# Screening single layers for one particular electron affinity

Which of 13 single layers has an electron affinity of 3.005 eV, within 0.070 eV? The electron affinity is calculated with PW91 in SIESTA, one candidate at a time. For each candidate, the band gap comes from earlier calculations. They are listed below.

```
candidate,band gap (eV)
PbCl2,3.083
GaHO2,2.841
GeSn3Se7S,0.515
PtSnSe4,1.414
GeO,2.474
PI3,2.037
AlCl3,5.349
GeSb2Te4,0.812
BiI3,2.568
AsI3,2.183
SbI3,2.242
CrBr3,1.514
Bi2Sb2Te3S3,0.725
```

The choice of candidates draws on a trend seen in single layers. There, a larger band gap mostly goes with a smaller electron affinity.

We start with CrBr3. The calculation gives 4.877 eV. The result is too high. The next pick is AlCl3, with a larger band gap of 5.349 eV. It returns 2.398 eV. The result is too low. The next pick is GaHO2, with a smaller band gap of 2.841 eV. It returns 3.037 eV. This crystal is the one the search was looking for.